The aim is to find the pressure at which ZrSiC2 (P3m1) has a volume per atom of 12.54 Å³, to within 0.03 Å³. The runs use PET-OMat-S+D3(BJ) in UPET. Only a fixed set of settings can be run here: 0, 3, 6 and 9 GPa.

The search begins at 0 GPa, with a result of 13.18 Å³. We are too high at the moment. Since pressure lowers the volume per atom, 6 GPa is the sensible next step. It comes out at 12.73 Å³.

Going by a straight line through the last two results, the target should be near 8.5 GPa. At 9 GPa, the nearest setting, we get 12.53 Å³. That matches 12.54 Å³ within the tolerance, so no more runs are needed.